Matching a wanted band gap within sheets that contain chromium

Search over 8 sheets that contain chromium for a band gap of 1.538 eV, within 0.030 eV. One r2SCAN calculation per candidate, run in the unnamed plane-wave code.

The table lists the mean nearest-neighbour distance of each candidate, taken from earlier calculations.

```
candidate,mean nearest-neighbour distance (Å)
Cr2BrClO2,2.1177
Cr4Br3ClO4,2.1301
CrSe2,2.4942
Cr4BrCl3O4,2.1058
CrIO,2.2180
CrOF,1.9513
CrClO,2.0938
CrBrO,2.1426
```

Among sheets that contain chromium, a larger mean nearest-neighbour distance has mostly gone with a smaller band gap in earlier results. The search uses this to pick candidates.

Starting with Cr4Br3ClO4: 1.468 eV. To bring the value up, Cr2BrClO2 is chosen for its smaller mean nearest-neighbour distance (2.1177 Å). Result: 1.532 eV. That is within the tolerance around the target of 1.538 eV, so this crystal is the answer. The search took two runs.